Which of the 10 crystals that contain caesium has a volume per atom of 36.13 Å³, within 1.00 Å³, is found by calculating candidates in turn with r2SCAN in VASP 6.6.1. The candidates, with their known mean atomic mass:

| candidate | mean atomic mass (u) |
|---|---|
| CsBr (zinc blende) | 106.41 |
| CsPbCl3 (R-3m) | 89.29 |
| CsVS3 (cubic perovskite) | 56.01 |
| CsH (CsCl type) | 66.96 |
| Cs3Al (Cu3Au type) | 106.43 |
| CsAl2 (cubic Laves) | 62.29 |
| Cs2KVTe6 (Fm-3m) | 112.15 |
| CsPbCl3 (cubic perovskite) | 89.29 |
| CsC (CsCl type) | 72.46 |
| CsH (zinc blende) | 66.96 |

For crystals that contain caesium, earlier results indicate that the volume per atom is mostly larger where the mean atomic mass is higher. The choice of candidates follows this trend.

CsVS3 is calculated first and gives 33.32 Å³.

The last result is too low, so the next candidate has a higher mean atomic mass: CsAl2, with 62.29 u. It gives 29.57 Å³.

Against expectation, CsAl2 moved the result away from the target. The mean atomic mass alone does not determine the outcome. The search goes on. Since the value is below the target, we move to a higher mean atomic mass and take CsC, whose mean atomic mass is 72.46 u. The result is 32.65 Å³.

Too low, so a higher mean atomic mass is chosen: CsPbCl3 (R-3m), at 89.29 u. Result: 36.17 Å³.

The result is within the tolerance, so this is the crystal that was looked for.